Which of 14 crystals of space group R3m that contain oxygen has a band gap of 3.8 eV, within 0.1 eV? The band gap is calculated with r2SCAN+rVV10 in the unnamed code for one candidate at a time.

The mean nearest-neighbour distance of the candidates, as obtained in earlier calculations, is summarised in the following table.

```
candidate   mean nearest-neighbour distance (Å)
InGaZnO4                                   1.98
Al2O3                                      1.86
ScAlSb2O6                                  1.95
ZnCdO2                                     2.03
Sc2O3                                      2.05
ZrTiSn2O6                                  2.00
ScZnInO4                                   2.02
ZrTiSnPbO6                                 2.03
VGa3O7                                     1.79
ZrTiPb2O6                                  2.05
WO2                                        2.03
MgZnO2                                     1.96
Mg3AlGaO6                                  1.93
AlSbO3                                     1.89
```

Among crystals of space group R3m that contain oxygen, a larger mean nearest-neighbour distance mostly goes with a smaller value of band gap, according to earlier results. The search makes use of this.

1. Starting with ZrTiSnPbO6, the band gap is found to be 2.3 eV.
2. This result is too low, so the next candidate has a smaller mean nearest-neighbour distance: ScAlSb2O6, with 1.95 Å. It gives 3.6 eV.
3. From a linear estimate, the target corresponds to a mean nearest-neighbour distance of about 1.94 Å. The search continues with Mg3AlGaO6, whose mean nearest-neighbour distance of 1.93 Å is nearest, and obtains 3.8 eV.

This crystal matches the target 3.8 eV, so the search stops here after three runs.